### Adjusting pressure to reach a target mean nearest-neighbour distance in CoNi2RuSi8 (Cmmm)

To find the pressure at which CoNi2RuSi8 (Cmmm) has a mean nearest-neighbour distance of 2.305 Å within 0.003 Å, runs at several settings are calculated with PET-OMAD-S in UPET. Calculations are available only at 0, 4, 8 and 12 GPa.

At 8 GPa, the first calculation gives 2.291 Å. The value found up to this point is too low. Pressure usually brings the atoms closer together, so the search moves to 0 GPa, where the result is 2.326 Å. Drawing a straight line through the last two results puts the target near 4.8 GPa. The run is made at 4 GPa, the nearest available setting, and gives 2.307 Å. Since the value is now within the tolerance, no further runs are needed. The search took three runs in all.